We look for a crystal with a maximum zone-centre phonon frequency without LO shift of 2049.0 cm⁻¹, within 20.0 cm⁻¹, among 12 crystals of space group P3_121. Candidates are calculated one at a time with PBE, using VASP 6.6.1.

The following table gives the volume per atom of the candidates, based on earlier calculations.

```
candidate	volume per atom (Å³)
SiO2	13.430
BeCl2	21.804
BSbO4	12.132
TiO2	20.157
GaBiO4	16.932
SnO2	18.336
Te	35.059
BeF2	11.867
GaSbO4	16.455
BeH2	7.766
GeO2	14.366
BeBr2	26.760
```

For crystals of space group P3_121, earlier results indicate that the maximum zone-centre phonon frequency without LO shift is mostly lower where the volume per atom is larger. The choice of candidates follows this trend. A first calculation for SiO2 gives a maximum zone-centre phonon frequency without LO shift of 1137.8 cm⁻¹. Since the value is too low, the next choice is BeH2, with a smaller volume per atom of 7.766 Å³. The result is 2058.2 cm⁻¹. That value is close enough to 2049.0 cm⁻¹, so this crystal is the one sought, found after two runs.